This section shows how the biaxial strain in the (0001) plane needed for a minimum direct gap of 0.805 eV in ZrSiC2 (P6_3mc) can be found by calculation. We accept a deviation of 0.010 eV and use PBE in CP2K. Before these calculations were made, the structures were relaxed with PBEsol. Only the settings -2.4, -1.2, 0, +1.2 and +2.4 % are available for the calculations.

To begin with, we try 0 %, and the result is 0.899 eV. Because the value is too high and one run gives no sense of direction, we make a second run, at +1.2 %. This gives 0.955 eV. If we draw a straight line through the last two runs, it meets the target at roughly -2.0 %. We therefore take the nearest available setting, -2.4 %, and obtain 0.811 eV. The value agrees with the target of 0.805 eV within the tolerance, which concludes the search after three runs.